Setting the Fermi velocity of Si3C (R3m) by strain along [0001] under uniaxial stress

This search determines the strain along [0001] under uniaxial stress that brings the Fermi velocity of Si3C (R3m) to 5.86 ×10⁵ m/s (tolerance 0.04 ×10⁵ m/s). Each run is a PBE calculation in VASP. Runs are available only at -3, -2, -1 and 0 %.

The first run, at 0 %, gives 6.46 ×10⁵ m/s. With the first run at an end of the range and its result too high, the remaining candidates lie on one side. -1 % is run next and gives 6.15 ×10⁵ m/s.

A straight line through the last two runs reaches the target at about -1.9 %. The nearest available setting, -2 %, gives 5.88 ×10⁵ m/s. The value falls inside the tolerance, and the search ends here.